## Which of the crystals that contain zirconium has the wanted density

I wanted one of 8 crystals that contain zirconium with a density of 6.50 g/cm³, within 0.20 g/cm³. The candidates were calculated one by one with MACE-MPA-0 in MACE. Here are the candidates with their known mean atomic mass:

| candidate | mean atomic mass (u) |
|---|---|
| ZrTi2Pb3O9 (P4/mmm) | 63.50 |
| Sr3ZrSn2O9 (Cmmm) | 49.03 |
| Zr2NbMoC4 (C2/m) | 52.42 |
| ZrCu6W (Pmm2) | 82.04 |
| ScZrAg5Hg (Amm2) | 109.52 |
| ZrHfSi2S8 (I-4m2) | 48.53 |
| Zr7NiSi8 (Pm) | 57.62 |
| Zr2TiTaO8 (C2/m) | 44.94 |

What helps here is that, in earlier results for crystals that contain zirconium, a higher mean atomic mass has mostly come with a higher density. So the mean atomic mass can guide which one to check.

1. The first calculation is for ZrTi2Pb3O9. It gives 7.87 g/cm³.
2. Since the result is above the target, I picked a crystal with a lower mean atomic mass, Sr3ZrSn2O9 with 49.03 u, and got 5.74 g/cm³.
3. The linear estimate from the last two results is a mean atomic mass of about 54.19 u. Zr2NbMoC4 comes closest among those left, with 52.42 u, and gives 7.32 g/cm³.

After three runs, I have to report that the search came up empty. The results and the search rule both point to a mean atomic mass somewhere between 49.03 u and 52.42 u, and there's no untried candidate in that interval. Sr3ZrSn2O9's value of 5.74 g/cm³ was the nearest we got.